We searched 12 films with (110) faces for a density of states near the Fermi level of 0.317 states/eV per atom (within 0.030 states/eV per atom). The density of states near the Fermi level of each candidate was computed in turn with PBE in Quantum ESPRESSO.

For reference, the table below lists the mean nearest-neighbour distance of each candidate, taken from earlier calculations.

\begin{tabular}{lrrr}
\hline
candidate & crystal structure & film & mean nearest-neighbour distance (Å) \\
\hline
NbAlRu2(110) & P4/mmm & 11.0 Å & 2.61 \\
LaNiSi(110) & I4\_1md & 7.4 Å & 2.51 \\
NiCuIrRu(110) & Pmm2 & 8.7 Å & 2.55 \\
Hf2Ti3N5(110) & – & 8 Å, Hf at the surface & 2.11 \\
VCo2Si(110) & Heusler & 8.0 Å & 2.38 \\
WMo(110) & CsCl type & 17.9 Å & 2.71 \\
LaC2(110) & I4/mmm & 8.4 Å & 1.75 \\
Mo5As4(110) & I4/m & 6.8 Å & 2.56 \\
TiCrN2(110) & P4/mmm & 4.2 Å & 2.03 \\
TiCu(110) & P4/nmm & 4.4 Å & 2.51 \\
Fe2W3(110) & – & 11 Å, Fe at the surface & 2.56 \\
MoN(110) & I4/mmm & 4.0 Å & 1.97 \\
\hline
\end{tabular}

Earlier results for films with (110) faces show that those with a larger mean nearest-neighbour distance mostly have a higher density of states near the Fermi level, and we use this to guide the choice among them.

We begin with WMo(110), whose density of states near the Fermi level comes out at 0.641 states/eV per atom.

Being above the target, this calls for a candidate with a smaller mean nearest-neighbour distance. VCo2Si(110), at 2.38 Å, gives 0.770 states/eV per atom.

VCo2Si(110) does not follow the rule of thumb: its result lies further from the target, so the mean nearest-neighbour distance is not the whole story. The search continues. Being above the target, this calls for a candidate with a smaller mean nearest-neighbour distance. MoN(110), at 1.97 Å, gives 0.435 states/eV per atom.

Following a straight line through the previous two results, the target lies at a mean nearest-neighbour distance of about 1.83 Å. We therefore take LaC2(110), whose mean nearest-neighbour distance of 1.75 Å is closest among the rest, and obtain 0.335 states/eV per atom.

This is close enough to 0.317 states/eV per atom to satisfy the tolerance, and we take this crystal as the result.